The aim is to find, among 12 crystals of space group P4/mmm, a crystal with a maximum zone-centre phonon frequency without LO shift of 796 cm⁻¹, accepted within 20 cm⁻¹. Each candidate is calculated separately with PBEsol, using VASP.

Earlier calculations provide the mean nearest-neighbour distance for every candidate, as shown in the following table.

```
candidate,mean nearest-neighbour distance (Å)
Hg4TeSe2S,2.7258
Ti2RuMo,2.6610
ZnPbSeS,2.7929
CaZr2SnO6,2.2183
Zr2NiPt,2.7911
CsTlF2,2.8676
Al2CoW,2.5061
Na3I2Br,3.3531
CaHf2SnO6,2.1989
Mg2ZnPd,2.7436
Ti3Co,2.6065
TlPd5Se,2.6132
```

Previous results for crystals of space group P4/mmm point to a common trend, in which candidates with a larger mean nearest-neighbour distance mostly have a lower maximum zone-centre phonon frequency without LO shift. This trend is used to pick the next candidate.

1. Starting with ZnPbSeS, the calculated maximum zone-centre phonon frequency without LO shift is 185 cm⁻¹.
2. Since the value is too low, a candidate with a smaller mean nearest-neighbour distance is chosen next. This is CaHf2SnO6, whose mean nearest-neighbour distance is 2.1989 Å, and its result is 817 cm⁻¹.
3. The last two results, joined by a straight line, meet the target at a mean nearest-neighbour distance of about 2.2186 Å. Of the remaining crystals, CaZr2SnO6 (2.2183 Å) is closest. It gives 789 cm⁻¹.

With this result inside the tolerance, the crystal is identified, and the workflow stops after three runs.